This entry records the search for a crystal, among 9 crystals that contain indium, with a bulk modulus of 138 GPa, within 5 GPa. The bulk modulus is calculated with SevenNet-l3i5 in SevenNet, one candidate at a time.

The table below shows the mean nearest-neighbour distance of each candidate, as obtained in earlier calculations.

```
candidate       structure  mean nearest-neighbour distance (Å)
In8As3P5               Pm                                 2.60
Sc4AlGa3In2N10         Cm                                 2.19
Ga2In3Sb5              C2                                 2.75
AlInAs2             P-4m2                                 2.55
Y3Sc2InN6              Cm                                 2.32
In3Ni2Au             Cccm                                 2.69
GaIn2As2P              Cm                                 2.49
Ti3InO6                R3                                 2.00
Al2InSb3             P3m1                                 2.72
```

Among crystals that contain indium, earlier results indicate that a larger mean nearest-neighbour distance mostly goes with a lower bulk modulus. The choice of candidates follows this trend.

The initial calculation, for Sc4AlGa3In2N10, returns 196 GPa.

Too high, so GaIn2As2P is tried next, with a larger mean nearest-neighbour distance of 2.49 Å. Its result is 55 GPa.

A straight line through the last two results puts the target at a mean nearest-neighbour distance of about 2.31 Å. Among the remaining candidates, Y3Sc2InN6 comes nearest, with 2.32 Å, and it gives 164 GPa.

After three runs, the search is closed without a result. The rule used to select candidates, taken together with the values already computed, places the required mean nearest-neighbour distance between 2.32 Å and 2.49 Å. No untried candidate lies in this range. Of the crystals examined, Y3Sc2InN6 came nearest, with 164 GPa.